Goal: among 11 films that contain nickel, find one with a work function of 4.695 eV, within 0.030 eV. Work function is calculated one candidate at a time with PBEsol in CP2K. For each candidate, mean nearest-neighbour distance is already known from earlier calculations:

| candidate | crystal structure | film | mean nearest-neighbour distance (Å) |
|---|---|---|---|
| Ni3SbAs2(10-10) | – | 9 Å, Sb at the surface | 2.404 |
| Ni3Sn2Sb2(001) | C2/m | 15.4 Å | 2.582 |
| CoNiAs2(11-20) | – | 7 Å, Co at the surface | 2.317 |
| InNi2(001) | – | 7 Å, Ni at the surface | 2.402 |
| NiAs(11-20) | NiAs type | 3.6 Å | 2.320 |
| NiGe(010) | Pnma | 5.1 Å | 2.322 |
| TaNi2(001) | I4/mmm | 15.6 Å | 2.554 |
| NiPtSi2(100) | Pmn2_1 | 5.2 Å | 2.302 |
| GaNiIrBi(010) | Pmn2_1 | 10.5 Å | 2.493 |
| Co2NiSi6(100) | Immm | 7.5 Å | 2.307 |
| NiPdGe2(100) | Pmn2_1 | 7.0 Å | 2.388 |

Among films that contain nickel, earlier results link a larger mean nearest-neighbour distance to a smaller work function in most cases. The search uses this to pick the next candidate. First candidate: CoNiAs2(11-20). Work function: 4.794 eV. Result too high. Next candidate NiGe(010), mean nearest-neighbour distance 2.322 Å, larger than before. Result 4.609 eV. Result too low. Next candidate NiAs(11-20), mean nearest-neighbour distance 2.320 Å, smaller than before. Result 4.681 eV. Target met. This crystal ends the search after three runs.